The question is at which biaxial strain in the (100) plane the density of SiGeO4 (P2_1) reaches 3.02 g/cm³, within 0.01 g/cm³. I answer it with PET-OMat-S calculations in UPET. Only the following settings can be run: -3.6, -2.4, -1.2 and 0 %.

A first calculation at 0 % yields 2.95 g/cm³. The value so far is too low. Since stretching a crystal usually lowers its density, I moved to -2.4 %, which gave 3.09 g/cm³. A linear estimate from the last two points puts the target near -1.2 %. I ran the closest setting, -1.2 %, and got 3.02 g/cm³. That is within tolerance, so I stopped there.